Which pressure puts the density of Ca2SbPO6 (Fm-3m) at 4.636 g/cm³, allowing 0.020 g/cm³ either way? Runs with PBE in CP2K provide the answer. Runs were possible at a fixed set of values, namely 0, 4, 8 and 12 GPa.

The search begins at 12 GPa, which gives 4.727 g/cm³. The result is too high. Basic physics says that pressure raises the density. This makes 8 GPa the sensible next setting. It returns 4.629 g/cm³. It lies within the tolerance of the target. No further run is needed.